# Matching the effective hole mass of SeC2S2N2 (Pnma) to a target value through the pressure

The pressure at which the effective hole mass of SeC2S2N2 (Pnma) reaches 1.82 mₑ, within 0.02 mₑ, is sought by calculations with r2SCAN+D3(BJ) in VASP. No settings other than 0, 0.5, 1 and 1.5 GPa were considered in the runs.

Starting at 0 GPa, a value of 2.20 mₑ is obtained. A value that is too high was obtained in the first run, which used the extreme setting. Only one side is therefore left, and 1 GPa is run next, giving 1.91 mₑ.

The target is estimated at about 1.31 GPa by a straight line through the last two points. A run at 1.5 GPa, the nearest available setting, gives 1.83 mₑ. At 1.5 GPa, a value of 1.83 mₑ is found, which meets the target. The search required three runs.